The task is to find, among 12 crystals of three elements, one with a maximum zone-centre phonon frequency without LO shift of 708.82 cm⁻¹, within 20.00 cm⁻¹. Candidates are calculated one by one with PET-OMat-S in UPET 0.3.1.

We start from known values. Earlier calculations give the following mean nearest-neighbour distance for the candidates:

```
candidate          mean nearest-neighbour distance (Å)
TiNi4W (C2/m)                                   2.5494
CrW3N4 (P3m1)                                   1.9400
HfWSi (Ima2)                                    2.6129
Nb2Pd3S8 (Pbam)                                 2.3716
ZnPdO2 (R-3m)                                   1.9690
Fe2Ni3O5 (R-3m)                                 2.1374
Cr2GaCo (Heusler)                               2.5403
TaCrN2 (P-6m2)                                  2.1246
AlGa7P8 (P-4m2)                                 2.3834
W2SiGe (Pmmm)                                   2.5871
ZrCdBi2 (R-3m)                                  3.2474
Si8GeSn3 (Cm)                                   2.4412
```

The choice rests on earlier results for crystals of three elements. In these, the maximum zone-centre phonon frequency without LO shift mostly falls as the mean nearest-neighbour distance rises.

The search begins with W2SiGe, whose maximum zone-centre phonon frequency without LO shift is 318.30 cm⁻¹.

Since the result is too low, the next candidate has a smaller mean nearest-neighbour distance. This is CrW3N4, with 1.9400 Å. Its result: 707.57 cm⁻¹.

The result is within the tolerance. The search ends with this crystal.